Finding a crystal with a given longitudinal speed of sound among crystals that contain strontium

Target longitudinal speed of sound 4.427 km/s, tolerance 0.100 km/s, among 10 crystals that contain strontium. Calculations one candidate at a time, MACE-MPA-0 in MACE 0.3.16. Candidates and their mean nearest-neighbour distance from prior calculations:

```json
[
  {"candidate": "Sr3Ti2SnO9", "structure": "P-3m1", "mean nearest-neighbour distance (Å)": 2.1350},
  {"candidate": "SrPb3", "structure": "Cu3Au type", "mean nearest-neighbour distance (Å)": 3.5678},
  {"candidate": "Sr2ZrTiO6", "structure": "Amm2", "mean nearest-neighbour distance (Å)": 2.1151},
  {"candidate": "SrMgS2", "structure": "R-3m", "mean nearest-neighbour distance (Å)": 2.7689},
  {"candidate": "BaSr2Ti2SnO9", "structure": "P3m1", "mean nearest-neighbour distance (Å)": 2.1427},
  {"candidate": "Ba2Na3SrP3", "structure": "Amm2", "mean nearest-neighbour distance (Å)": 3.0659},
  {"candidate": "Sr3Ti2RuO9", "structure": "P4/mmm", "mean nearest-neighbour distance (Å)": 2.1300},
  {"candidate": "Sr2ZrHfO6", "structure": "P4/m", "mean nearest-neighbour distance (Å)": 2.2027},
  {"candidate": "SrRuO3", "structure": "cubic perovskite", "mean nearest-neighbour distance (Å)": 2.1555},
  {"candidate": "SrMgO2", "structure": "Pnma", "mean nearest-neighbour distance (Å)": 2.1486}
]
```

For crystals that contain strontium, mean nearest-neighbour distance and longitudinal speed of sound have mostly moved in opposite directions in earlier results: a larger mean nearest-neighbour distance, a lower longitudinal speed of sound. Candidates are picked accordingly.

First run on BaSr2Ti2SnO9: 7.075 km/s. The result is too high. The next candidate is Ba2Na3SrP3, with a larger mean nearest-neighbour distance of 3.0659 Å. It gives 4.413 km/s. This crystal meets the target within tolerance, found after two runs. End of search.